The question for TaSi3C4 (P3m1) is at which share of Ta replaced by Zr its volume per atom reaches 11.754 Å³, within 0.020 Å³. We answer it with PBEsol calculations in GPAW 26.7.0. For this study, runs are limited to 0, 33.3, 66.7 and 100 %, with nothing in between.

Our first run is at 66.7 %. It comes out at 11.622 Å³. Since the result is too low and a single run gives no direction, we add a run at 100 %, which gives 11.741 Å³. That is inside the tolerance, so the search stops here after two runs.